The minimum optical phonon frequency of TiO2 (I4_1/amd) should reach 143 cm⁻¹, within 2 cm⁻¹. The pressure needed for this is found by PBE calculations in VASP. Only the settings 0, 4, 8 and 12 GPa are accessible to the calculations.

We start at 12 GPa and obtain 149 cm⁻¹. With the value of the first run too high at the extreme setting, the search can proceed in one direction only. It continues with 4 GPa, giving 133 cm⁻¹. A straight line through the last two runs reaches the target at about 9.0 GPa. The nearest available setting, 8 GPa, gives 143 cm⁻¹. This satisfies the target within tolerance, and the search ends.